At what strain along [001] under uniaxial stress does the density of ZrHf2SnO8 (P1) come to 8.27 g/cm³, within 0.01 g/cm³? To answer this, we carried out PBEsol calculations with VASP 6.6.1. Runs could be performed only at 0, +0.8, +1.6 and +2.4 %.

Starting at 0 %, we obtain 8.30 g/cm³.

Our value is too high. We know that stretching a crystal usually lowers its density, so the next setting to try is +0.8 %, and it yields 8.27 g/cm³. This is within the tolerance of the target, and the search ends here.